For CsLuS2 (P6_3/mmc), the question was at which biaxial strain in the (0001) plane its density would equal 6.17 g/cm³, to within 0.03 g/cm³. Runs with PET-OMAD-S+D3(BJ) in UPET were made to answer it. Only the settings -3, -1.5, 0, +1.5 and +3 % were available for the runs.

The search began at 0 %, which gave 6.04 g/cm³. Because stretching a crystal usually lowers its density, and the value obtained so far was too low, the appropriate next setting was -3 %. It gave 6.32 g/cm³. A linear estimate from the last two runs put the target at about -1.4 %, so the next run was made at the nearest available setting, -1.5 %. It gave 6.18 g/cm³. Since this fell within the tolerance, the search stopped after three runs.